This search covers 11 crystals that contain nitrogen. The target is a maximum zone-centre phonon frequency without LO shift of 1066.6 cm⁻¹, with a tolerance of 9.0 cm⁻¹, and I calculate the candidates singly with PET-MAD-S 1.6 in UPET. For each candidate, the mean nearest-neighbour distance from earlier calculations is listed below.

```
candidate        mean nearest-neighbour distance (Å)
TaNb3N4 (Cmmm)                                  2.19
Ta2Nb3N5 (Amm2)                                 2.22
Sc5GaN6 (P2/m)                                  2.20
HfWN (Cm)                                       2.12
YGaN2 (P-4m2)                                   2.07
AlRuN2 (R-3m)                                   2.05
Ta2Nb2CN3 (Cm)                                  2.15
AlIn2AsN4 (Pm)                                  1.95
BeInN (Cmce)                                    1.89
GeSn2N4 (Pm)                                    1.94
Y4AlGa3N8 (P-4)                                 2.04
```

Among crystals that contain nitrogen, earlier results show that a larger mean nearest-neighbour distance mostly goes with a lower maximum zone-centre phonon frequency without LO shift. I let this guide which candidate to try.

1. The first candidate is HfWN, with a maximum zone-centre phonon frequency without LO shift of 652.8 cm⁻¹.
2. Since the result is too low, I moved to GeSn2N4, whose mean nearest-neighbour distance is smaller at 1.94 Å. The result is 842.9 cm⁻¹.
3. The value is below the target. I therefore chose BeInN, with its smaller mean nearest-neighbour distance of 1.89 Å, and got 1065.2 cm⁻¹.

This crystal is the one that matches the target of 1066.6 cm⁻¹, so the search is complete.